### Mean nearest-neighbour distance of InP (zinc blende) as a function of shear strain between [001] and [110], and where it meets the target

The task was to find, by calculation with HSE06 in the unnamed code, the shear strain between [001] and [110] at which InP (zinc blende) has a mean nearest-neighbour distance of 2.548 Å within 0.001 Å. Keep in mind that we can run it at 0, +1.8, +3.6 and +5.4 %, and at no other setting.

The first run, at 0 %, gave 2.555 Å. The first run was at one end of the available settings, and its result came out too high. That leaves only the settings on one side, so the next run used +1.8 %, which gives 2.548 Å. That meets the target within the tolerance, so there was no need to go further. In all, the search used two runs.